The question was which biaxial strain in the (0001) plane brings the density of Cd2HgSeS2 (P3m1) to 5.790 g/cm³, give or take 0.007 g/cm³. I answered it with PBE+D3(BJ) runs in SIESTA. The calculations can only be done at -0.8, 0, +0.8 and +1.6 %, so those are the values to pick from.

At 0 %, the result was 5.884 g/cm³. We are too high at this point. It is known that stretching a crystal usually lowers its density. That points to +0.8 %, which gives 5.839 g/cm³. Drawing a straight line through the last two points gives about +1.67 %. The closest I could run was +1.6 %, which gave 5.794 g/cm³. This lies within the tolerance of the target. The search took three runs.